## Search among crystals that contain silicon for a chosen effective electron mass

Question: which of 10 crystals that contain silicon has an effective electron mass of 0.30 mₑ, within 0.01 mₑ? Method: r2SCAN+rVV10 in VASP 6.6.1, one candidate per run.

Earlier calculations give the minimum direct gap of each candidate. They are listed below.

| candidate | structure | minimum direct gap (eV) |
|---|---|---|
| SiO2 | P6_422 | 6.37 |
| GeSiC2 | P-4m2 | 2.13 |
| SiSeS | P3m1 | 1.78 |
| Mg2SiSnO6 | R3 | 4.47 |
| Si2GeO6 | C2 | 5.63 |
| SiC | wurtzite | 4.46 |
| ZnSiN2 | R3m | 1.13 |
| VCoSi | half-Heusler | 1.37 |
| Mg2TiSiO6 | R3 | 3.92 |
| SnSiO4 | Cmmm | 3.03 |

Earlier results for crystals that contain silicon show that a larger minimum direct gap mostly goes with a larger effective electron mass. This guides the choice of candidates.

1. First candidate: SiO2, with an effective electron mass of 0.52 mₑ.
2. The result is above the target. The next candidate should have a smaller minimum direct gap. Si2GeO6, at 5.63 eV, gives 0.51 mₑ.
3. Above the target. The search turns to Mg2SiSnO6, whose minimum direct gap is 4.47 eV, a smaller value. Its result is 0.40 mₑ.
4. Linear estimate from the last two results: minimum direct gap of about 3.42 eV. Nearest remaining candidate: SnSiO4, at 3.03 eV. Result: 0.30 mₑ.

The search ends with this crystal, after four runs. Its result is within the tolerance.